Calculations with PBEsol, run in GPAW 26.7.0, are used here to find which of 15 films that contain molybdenum has a net spin moment per atom of 0.86 μB, within a tolerance of 0.03 μB, testing one candidate at a time.

The table below gives the density of states near the Fermi level for each candidate, taken from earlier calculations.

| candidate | crystal structure | film | DOS within 0.2 eV of the Fermi level (states/eV per atom) |
|---|---|---|---|
| CrFe2MoSi4(001) | – | 9 Å, Cr at the surface | 0.760 |
| NbWMo3C5(010) | – | 14 Å, Nb at the surface | 0.368 |
| Ni3Mo2Si4(111) | – | 9 Å, Mo at the surface | 0.630 |
| FeMo2(11-20) | CdI2 type | 8.7 Å | 0.932 |
| FePt2Mo(110) | P4/mmm | 3.8 Å | 0.874 |
| MnMo(010) | Cmmm | 4.2 Å | 1.422 |
| Fe3Mo(0001) | P6_3/mmc | 6.1 Å | 1.373 |
| MgFeCuMo(110) | P4mm | 3.7 Å | 0.660 |
| CrMo2Sn6(0001) | – | 7 Å, Mo at the surface | 0.848 |
| Co5Mo4Si6(110) | – | 9 Å, Mo at the surface | 0.944 |
| VWMo3C5(010) | – | 14 Å, V at the surface | 0.354 |
| Fe2Mo7(111) | – | 8 Å, Fe at the surface | 0.732 |
| CoMoSi(110) | half-Heusler | 5.8 Å | 0.616 |
| FeMo(010) | Cmme | 6.3 Å | 0.973 |
| NaMoF6(001) | Fm-3m | 8.3 Å | 0.941 |

In earlier results for films that contain molybdenum, the density of states near the Fermi level and the net spin moment per atom have mostly risen together, so that a higher density of states near the Fermi level meant a larger net spin moment per atom. The search follows this trend.

The calculation for MgFeCuMo(110), the first candidate, gives 0.66 μB.

Since the value falls short, the search moves to CrMo2Sn6(0001), whose density of states near the Fermi level of 0.848 states/eV per atom is higher. It gives 0.49 μB.

Against expectation, the result for CrMo2Sn6(0001) is further from the target than before. The density of states near the Fermi level is only part of the story, and the search proceeds. Since the value falls short, the search moves to Fe3Mo(0001), whose density of states near the Fermi level of 1.373 states/eV per atom is higher. It gives 0.84 μB.

With this, the target of 0.86 μB is met within the tolerance, and the search among the crystals is over.